The number of layers at which PbBr2 (Cmce) reaches the target ionisation energy

This search looks for the number of layers at which the ionisation energy of PbBr2 (Cmce) equals 7.18 eV, with a tolerance of 0.01 eV. The calculations are done with rev-vdW-DF2 in VASP. Runs can be performed at 1, 2, 3 and 4 layers and at no other settings.

The search begins at 2 layers, which gives 7.07 eV. A second point is needed, as the first is too low and says nothing about the trend. At 3 layers the value is 7.02 eV.

The result went the wrong way, so the next setting, 1 layer, lies on the other side. It gives 7.18 eV. This meets the tolerance. The search is complete.

The following table summarises each run in turn, from first to last.

| layers | ionisation energy (eV) |
|---|---|
| 2 | 7.07 |
| 3 | 7.02 |
| 1 | 7.18 |